The search covers 8 films with (110) faces. The goal is an ionisation energy of 5.30 eV, within 0.20 eV. One by one, candidates get an LDA calculation in VASP. Before these calculations, the structures had been relaxed with HSE06.

Past calculations have worked out the band gap for each of these crystals. The table below collects them.

```
candidate      crystal structure    film  band gap (eV)
Sr2MgSb2(110)             Cmc2_1   9.2 Å          0.735
MgF2(110)                 rutile  16.4 Å          5.816
Ca2Ge3O8(110)               C2/m  15.4 Å          3.099
ZnMoO4(110)                 P2/c   3.6 Å          3.192
HfO2(110)                 P2_1/c   7.2 Å          3.901
CuBSe2(110)                I-42d   5.6 Å          0.986
Mg3BN3(110)               P4/mmm  10.9 Å          0.487
Ba2Sn3O8(110)               C2/m  11.4 Å          2.006
```

For films with (110) faces, earlier results point one way. When the band gap is larger, the ionisation energy is mostly higher too. That helps decide which candidate to try.

1. The first candidate is MgF2(110). Its ionisation energy comes out at 9.21 eV.
2. That is too high. So the next crystal should have a smaller band gap. We pick Ba2Sn3O8(110), with 2.006 eV. It gives 5.24 eV.

So the search has found its crystal. It took two runs.